# Dependence of the volume per atom of VMn (CsCl type) on biaxial strain in the (001) plane

The question addressed here is at which biaxial strain in the (001) plane the volume per atom of VMn (CsCl type) comes to 11.502 Å³ within 0.030 Å³. Calculations with PET-OMat-S in UPET provide the answer. Runs can be carried out at -3, -2, -1 and 0 %, and at no other setting.

The first run, at 0 %, gives 11.853 Å³. It is known that stretching a crystal usually gives it more volume. As the result so far is too high, the search moves to −1 %, where the value is 11.678 Å³. By a linear estimate through the last two points, the target lies at about −2.0 %. The next run therefore uses −2 % and gives 11.511 Å³. With the result inside the tolerance, the search is complete after three runs.